The maximum zone-centre phonon frequency without LO shift of crystals of space group P-42m and a search for a chosen value

We are looking for a crystal among 10 crystals of space group P-42m whose maximum zone-centre phonon frequency without LO shift is 687.1 cm⁻¹ to within 20.0 cm⁻¹. The maximum zone-centre phonon frequency without LO shift is calculated for one candidate after another, using PBEsol in VASP.

Before starting, it helps to look at the bulk modulus of the candidates, which earlier calculations have already provided.

| candidate | bulk modulus (GPa) |
|---|---|
| YAl2InN4 | 155.79 |
| ScAlB2N4 | 236.19 |
| In4SbAsP2 | 55.93 |
| Si5Sn2C | 85.15 |
| ScAl2GaN4 | 180.40 |
| Al2GaInP4 | 80.73 |
| Y2ScGaN4 | 131.86 |
| ScGaB2N4 | 235.33 |
| Zn4TeSe2S | 63.68 |
| AlGaIn2Sb4 | 46.40 |

For crystals of space group P-42m, earlier results show that the bulk modulus and the maximum zone-centre phonon frequency without LO shift mostly rise together, so that a higher bulk modulus goes with a higher maximum zone-centre phonon frequency without LO shift. We used this trend to pick the next candidate.

Our first choice is ScGaB2N4, with a calculated maximum zone-centre phonon frequency without LO shift of 870.8 cm⁻¹.

We need to bring the value down, so the next crystal should have a lower bulk modulus. We pick ScAl2GaN4 (180.40 GPa) and get 699.1 cm⁻¹.

This is the crystal we were looking for, so the search ends here after two runs.